Selecting crystals that contain hafnium by mean nearest-neighbour distance

For 11 crystals that contain hafnium, the question is which one has a mean nearest-neighbour distance of 2.188 Å within 0.020 Å. Runs use PET-OMat-S with UPET 0.3.1, one crystal at a time.

The mean atomic mass is already known for each candidate:

| candidate | structure | mean atomic mass (u) |
|---|---|---|
| ZrHfV2N4 | Cmmm | 53.5 |
| HfTa2NbC4 | Cmmm | 85.2 |
| HfTiSi4 | Amm2 | 56.4 |
| Hf2MoN3 | Immm | 82.5 |
| HfZnPd6 | P4/mmm | 110.3 |
| HfVAsP | Imm2 | 83.8 |
| ZrHf2Nb2N5 | R3m | 70.4 |
| HfTiO4 | Pmmn | 48.4 |
| ZrHf2WC4 | C2/m | 85.0 |
| HfTiW4 | F-43m | 160.3 |
| HfTiGe2 | Pmmn | 92.9 |

Among crystals that contain hafnium, a higher mean atomic mass has mostly gone with a larger mean nearest-neighbour distance in earlier results. The choice of the next candidate relies on this, within crystals that contain hafnium only.

A first calculation for Hf2MoN3 yields 2.215 Å.

Too high: the search moves to a lower mean atomic mass, choosing ZrHf2Nb2N5 (70.4 u). The result is 2.234 Å.

Contrary to the rule of thumb, ZrHf2Nb2N5 moves the result away from the target, which shows that the mean atomic mass is not the only factor. The search continues. The next candidate, HfTiSi4, has a lower mean atomic mass of 56.4 u and gives 2.541 Å.

HfTiSi4 goes against the expected trend and lands further from the target. The mean atomic mass alone does not decide, and the search goes on. The next candidate, HfTiO4, has a lower mean atomic mass of 48.4 u and gives 1.978 Å.

A straight line through the last two results puts the target at a mean atomic mass of about 51.4 u. ZrHfV2N4 comes nearest among those left (53.5 u) and gives 2.185 Å.

With this result the crystal meets the target of 2.188 Å, after five runs in all.